We sought, among 10 films that contain germanium, a crystal with an ionisation energy of 4.7 eV, within 0.1 eV. The ionisation energy was calculated for one candidate at a time with PBEsol in CP2K 2026.2. The atomic positions and cell parameters used were those obtained from a previous r2SCAN relaxation. The following table lists, for each candidate, the band gap established in earlier calculations.

| candidate | crystal structure | film | band gap (eV) |
|---|---|---|---|
| HfGeO4(010) | Cmmm | 6.6 Å | 2.11 |
| TiNiGe(110) | half-Heusler | 11.9 Å | 0.16 |
| SiGeO4(001) | P-42_1m | 5.6 Å | 2.89 |
| Si2GeSnC2(100) | I-4m2 | 3.5 Å | 0.43 |
| GeSnO4(100) | I-4m2 | 7.8 Å | 1.49 |
| Sc2HfGeO7(010) | Cm | 13.2 Å | 3.86 |
| SiGe2(001) | C2/c | 12.9 Å, H-capped | 0.78 |
| Ge2Sb2Te5(010) | Cm | 12.0 Å | 0.51 |
| Si3Ge2(001) | C2/m | 16.1 Å, H-capped | 0.89 |
| Ge2SiN4(010) | P2_1/m | 4.5 Å | 0.53 |

Previous results for films that contain germanium show a general tendency for the ionisation energy to be higher when the band gap is larger, and candidates were chosen with this in mind. For GeSnO4(100), taken first, the result is 6.6 eV. As the result exceeds the target, we turned to TiNiGe(110), whose band gap is smaller (0.16 eV). The calculated value is 4.2 eV. From the last two results, a linear estimate gives a band gap of approximately 0.44 eV. Among the candidates not yet calculated, Si2GeSnC2(100) (0.43 eV) is nearest, and its value is 4.1 eV. That Si2GeSnC2(100) lies further from the target than expected shows that the band gap is not all that matters. As the result falls short of the target, we turned to Si3Ge2(001), whose band gap is larger (0.89 eV). The calculated value is 4.7 eV. This crystal is therefore the one sought, and the search ends here.